A search over biaxial strain in the (0001) plane for a chosen in-plane stress of TiTaC2 (R-3m)

This search concerned the biaxial strain in the (0001) plane needed for TiTaC2 (R-3m) to reach an in-plane stress of 16.649 GPa, within 2.000 GPa. The in-plane stress was calculated with PBEsol, using VASP. The calculations were restricted to the settings -3, -1.5, +1.5 and +3 %, and no other values were accessible.

At -1.5 %, the first run gave -9.944 GPa. Because more stretching needs more tensile stress, and the value obtained so far was too low, the appropriate next setting was +3 %. It gave 17.172 GPa. The result lay within the tolerance of the target, so the search for 16.649 GPa was complete after two runs. Between the runs, an interpolation gave about +2.91 % as the setting for exactly 16.649 GPa.